# Step by step: setting the mean nearest-neighbour distance of LiGaPdF6 (P-31c) with the biaxial strain in the (0001) plane

At which biaxial strain in the (0001) plane does the mean nearest-neighbour distance of LiGaPdF6 (P-31c) reach 1.9373 Å? We allow a tolerance of 0.0006 Å and find the answer with r2SCAN calculations in VASP 6.6.1. To answer this, we work with a short list of settings: -1, 0, +1 and +2 %. No other settings can be used for the runs.

The first run, at 0 %, gives 1.9415 Å. At this point the result is too high. Here a basic fact helps us: stretching a crystal usually moves its atoms apart. Following it, we choose −1 % for the next run and obtain 1.9375 Å. This is within the tolerance, so we stop. In total the search needed two runs.